The task is to find the biaxial strain in the (0001) plane at which Li2TaNbO6 (R-3) has a density of 6.10 g/cm³, within 0.02 g/cm³. I use PBEsol calculations in Quantum ESPRESSO 7.5 for it. I can run the calculations at -2, -1, 0, +1 and +2 % and at no other settings.

At 0 %, the first run comes out at 6.04 g/cm³. So far the value comes out too low. I choose -2 % next because stretching a crystal usually lowers its density, and it gives 6.19 g/cm³. A straight line through the last two runs reaches the target at about -0.8 %. The nearest setting available is -1 %, and it gives 6.11 g/cm³. That is within the tolerance, and the search stops here.